The question here is which pressure sets the volume per atom of HgTe (zinc blende) to 30.9 Å³, within 0.2 Å³, and we answer it with r2SCAN calculations in GPAW 26.7.0. Calculations are possible at 0, 2, 4, 6 and 8 GPa and at no intermediate or further settings.

The search begins at 0 GPa, where the result is 35.5 Å³. The current result is too high. It is known that pressure lowers the volume per atom. The search accordingly steps to 2 GPa, where the value becomes 34.0 Å³. A linear estimate from the last two runs places the target near 6.1 GPa. We run at 6 GPa, the closest setting available, and obtain 31.7 Å³. A straight line through the two latest results crosses the target near 7.4 GPa. We therefore calculate at 8 GPa, the nearest setting, and get 30.9 Å³. With this value inside the tolerance, no further run is needed.